We want a crystal with a shear modulus of 55 GPa, within 2 GPa, from a list of 9 crystals that contain tin. Method: PBEsol, program: VASP, one candidate per run.

For a start, here is the mean nearest-neighbour distance of each candidate from earlier calculations.

```
candidate          mean nearest-neighbour distance (Å)
SnAs (rock salt)                                2.8580
Mg2SiSnN4 (I-4)                                 1.8849
LiMgAgSn (F-43m)                                2.8756
Na2AuSn (F-43m)                                 3.0086
ZrSi2SnO8 (I-4m2)                               1.7163
Mg8SiSn3 (Pm-3m)                                2.8288
Sn4TeSe3 (Pm-3m)                                3.0169
CaAl2SnO6 (R-3)                                 1.9546
GeSn (C2/m)                                     2.7346
```

In earlier results for crystals that contain tin, those with a larger mean nearest-neighbour distance mostly showed a lower shear modulus. So we lean on the mean nearest-neighbour distance when choosing.

1. We started with ZrSi2SnO8. Its shear modulus comes out at 95 GPa.
2. Since the value exceeds the target, the next candidate is GeSn, whose mean nearest-neighbour distance is larger at 2.7346 Å. Its result is 26 GPa.
3. That falls short. Trying a smaller mean nearest-neighbour distance with CaAl2SnO6 (1.9546 Å) gives 68 GPa.

Search closed after three runs without a hit. Going by the results so far and the rule we used to steer the search, the crystal we want should have a mean nearest-neighbour distance between 1.9546 Å and 2.7346 Å, but none of the remaining candidates falls in that window. The closest was CaAl2SnO6, at 68 GPa.